Question: at which biaxial strain in the (0001) plane does the density of Na3Sb (P6_3/mmc) reach 2.736 g/cm³, within 0.006 g/cm³? Calculations with PBEsol in Quantum ESPRESSO answer it. Runs are available only at -0.8, 0, +0.8 and +1.6 %.

Starting at +1.6 % gives 2.660 g/cm³.

Current value: too low. It is known that stretching a crystal usually lowers its density. That points to +0.8 %, which gives 2.698 g/cm³.

A straight line through the last two runs reaches the target at about 0.00 %. The nearest setting available is 0 %. It gives 2.738 g/cm³.

This meets the target of 2.736 g/cm³. No further runs.

Each run from the text above is listed here in the order it was done.

| strain (%) | density (g/cm³) |
|---|---|
| 1.6 | 2.660 |
| 0.8 | 2.698 |
| 0 | 2.738 |